Using MACE-MPA-0 in MACE, we look for the share of Ni replaced by Pd that brings the lattice parameter c of LaNi5 (P6/mmm) to 4.03 Å, within 0.02 Å. You may choose only among 0, 20, 60, 80 and 100 %, since no other settings can be run.

The search begins with a run at 100 %, which gives 4.51 Å.

The first run was made at an extreme setting, and the result was above the target. This leaves settings on one side only. We therefore try 80 % next and obtain 4.42 Å.

That step was in the right direction, but short of the target. A run further on, at 60 %, gives 4.33 Å.

We are closer now, but not yet there. Going further in the same direction, to 20 %, yields 4.04 Å.

Since this is close enough to 4.03 Å, the search is complete.

All runs described so far are summarised below, in the order in which they were performed.

| share replaced (%) | c (Å) |
|---|---|
| 100 | 4.51 |
| 80 | 4.42 |
| 60 | 4.33 |
| 20 | 4.04 |